Out of 10 crystals that contain tungsten, we look for a crystal whose density comes to 4.810 g/cm³, allowing 0.200 g/cm³. Its density is computed candidate by candidate with r2SCAN in the unnamed plane-wave code. For each candidate, the mean atomic mass is known in advance, as shown in the following table.

| candidate | structure | mean atomic mass (u) |
|---|---|---|
| Ti2NbWSi4 | Pmm2 | 60.6 |
| CrAl10W | P312 | 42.1 |
| NbWSi4 | P4/mmm | 64.8 |
| Ti2TaWSi4 | Pmm2 | 71.6 |
| WMo3N4 | Fmm2 | 66.0 |
| Hf3W3C5N | P31m | 96.8 |
| CrWSi2Ge2 | Amm2 | 72.9 |
| IrW3O8 | Immm | 72.6 |
| ZrVWC2 | R3m | 70.0 |
| TiIr2WO8 | Immm | 62.0 |

Earlier results for crystals that contain tungsten show that those with a higher mean atomic mass mostly have a higher density as well. This trend guides the choice of which candidate to try next. Our first calculation is for WMo3N4, and it returns a density of 10.946 g/cm³. Because the last value is too high, the next candidate should have a lower mean atomic mass. CrAl10W, at 42.1 u, is chosen and yields 4.745 g/cm³. This crystal is therefore the one the search was looking for.